I looked for the share of Hg replaced by Cd at which the volume per atom of Zn5Hg3S8 (Pm) comes to 21.35 Å³, within 0.01 Å³, using PBE+D3(BJ) in SIESTA. The setup allows runs at 0, 33.3, 66.7 and 100 % and at no other settings.

At 33.3 %, the first run gives 21.40 Å³. The value lies above the target. To learn which way to go, a second run was made at 66.7 %, giving 21.36 Å³. That is within the tolerance of the target, so the search ends here.